This search covers 9 crystals of the CdI2 type. It seeks an elastic constant C33 of 527.62 GPa (tolerance 20.00 GPa) and calculates it with PBEsol in GPAW 26.7.0 for one candidate at a time.

For each candidate, the mean nearest-neighbour distance from earlier calculations is as follows.

| candidate | mean nearest-neighbour distance (Å) |
|---|---|
| NaGe2 | 2.69 |
| PtRu2 | 2.61 |
| SrPb2 | 3.16 |
| IrRu2 | 2.64 |
| Ta2C | 2.18 |
| Ta2B | 2.24 |
| BaPb2 | 3.22 |
| SrSi2 | 2.65 |
| RhRu2 | 2.63 |

The choice is guided by earlier results for crystals of the CdI2 type: where the mean nearest-neighbour distance is larger, the elastic constant C33 is mostly lower.

First: Ta2B, with an elastic constant C33 of 417.84 GPa. Too low. Next comes Ta2C, with a smaller mean nearest-neighbour distance of 2.18 Å, giving 523.87 GPa. That matches the target of 527.62 GPa, so this is the crystal sought. The search ends after two runs.